Which of 15 crystals of space group F-43m has a formation energy of -0.834 eV/atom, within 0.100 eV/atom? We calculate the formation energy for one candidate at a time, with PBE in CP2K.

Earlier calculations give the following mean nearest-neighbour distance for the candidates:

| candidate | mean nearest-neighbour distance (Å) |
|---|---|
| MgZnAl4O8 | 1.94 |
| MgZnAl4S8 | 2.41 |
| MgZnAl4Se8 | 2.55 |
| CsSrNbWO6 | 2.18 |
| LaYMgOs | 3.16 |
| ZnCdRh4O8 | 2.07 |
| TaPbSbO6 | 2.08 |
| BaNaHfBiO6 | 2.25 |
| ScZrIr4 | 2.76 |
| SiPbO4 | 1.69 |
| CaZrNbPbO6 | 2.20 |
| SrZrTiSnO6 | 2.17 |
| SiGe5N8 | 1.91 |
| Mg2AgGe | 2.95 |
| InAlSb2 | 2.75 |

Earlier results show that for crystals of space group F-43m the mean nearest-neighbour distance and the formation energy mostly rise together: a larger mean nearest-neighbour distance, a higher formation energy. The choice follows this rule.

The first candidate is InAlSb2, with a formation energy of -0.145 eV/atom. Since the value is too high, we pick MgZnAl4Se8, whose mean nearest-neighbour distance is smaller at 2.55 Å. The result is -0.877 eV/atom. That matches the target of -0.834 eV/atom, so this crystal is the one sought. The search ends after two runs.